TiNbAlC (P-3m1): finding the thickness of a film with (10-10) faces that gives the wanted density of states near the Fermi level

At what thickness of a film with (10-10) faces does the density of states near the Fermi level of TiNbAlC (P-3m1) come to 0.57 states/eV per atom within 0.01 states/eV per atom? I determined this with PBEsol calculations in Quantum ESPRESSO. The available runs cover 5.3, 8, 10.6 and 13.3 Å and nothing in between.

The run at 8 Å comes out at 0.65 states/eV per atom. The result lies above the target. I do not yet know which way to go, so I try 13.3 Å, which gives 0.56 states/eV per atom. That is within the tolerance, so I ended the search here after two runs.